We search 17 crystals that contain lanthanum for an effective hole mass of 0.26 mₑ, within 0.06 mₑ, using PBEsol calculations in GPAW, one candidate after another. For each candidate, the minimum direct gap was obtained in earlier calculations. The values are collected here.

```
candidate           minimum direct gap (eV)
LaTaSn2O6 (Fm-3m)                      1.17
LaTaSi2O8 (I-4m2)                      3.16
LaCuS2 (P2_1/c)                        1.19
KLaZr2O6 (I-42m)                       3.71
NaLaMg4Sb4 (P2/m)                      0.51
LaAl2BiO6 (I-42m)                      2.60
La5AlO9 (P3m1)                         2.81
NaLaMg4As4 (P2/m)                      0.83
LaScAl2O6 (Fm-3m)                      1.78
NaLaMg4P4 (P2/m)                       0.92
LaTlS2 (R-3m)                          2.33
LaLuYScO6 (R3)                         3.91
LaTa3Pb3O12 (R3m)                      2.89
NaLaMg4Bi4 (P2/m)                      0.48
LaZn2SbO6 (R-3)                        2.83
LaScAl2O6 (P4/mmm)                     2.19
LaYAl2O6 (P-3m1)                       3.70
```

For crystals that contain lanthanum, the minimum direct gap and the effective hole mass mostly rise together in earlier results, with a larger minimum direct gap going with a larger effective hole mass. The choice below follows this.

Starting with La5AlO9, the result is 4.34 mₑ.

The result is too high, so the search moves to a smaller minimum direct gap. For NaLaMg4Bi4, with 0.48 eV, the value is 0.17 mₑ.

A straight line through the last two results puts the target at a minimum direct gap of about 0.53 eV. Among the candidates left, NaLaMg4Sb4 comes nearest (0.51 eV), and it gives 0.24 mₑ.

Since the result lies within the tolerance, the search is over and this crystal is the one sought.